The question here is which of 14 crystals of space group Imma has a Young's modulus of 206.0 GPa, within 5.0 GPa, with the Young's modulus calculated for one candidate at a time at the SevenNet-l3i5 level in SevenNet. The mean nearest-neighbour distance of each candidate is known from earlier calculations and is listed in the following table.

```
candidate  mean nearest-neighbour distance (Å)
ScAlO3                                    1.93
BaYO3                                     2.35
NiPd                                      2.63
CaZrO3                                    2.16
Y2ZrHfO7                                  2.14
MgZnPd                                    2.69
MnCoIr                                    2.53
MgZnPt                                    2.68
TiMoN                                     2.08
CsTeSeO6                                  2.06
NaSnS2                                    2.72
ScFeCo                                    2.54
RbTeSeO6                                  2.05
MgZnNi                                    2.57
```

Among crystals of space group Imma, earlier results indicate that a larger mean nearest-neighbour distance mostly goes together with a lower Young's modulus, which served as a guide in selecting the next candidate.

The first calculation, for Y2ZrHfO7, returns 225.1 GPa. Too high a result leads next to CaZrO3, whose mean nearest-neighbour distance of 2.16 Å is larger, and the calculation gives 205.1 GPa. This value matches the target of 206.0 GPa within the tolerance, so this crystal is the one sought.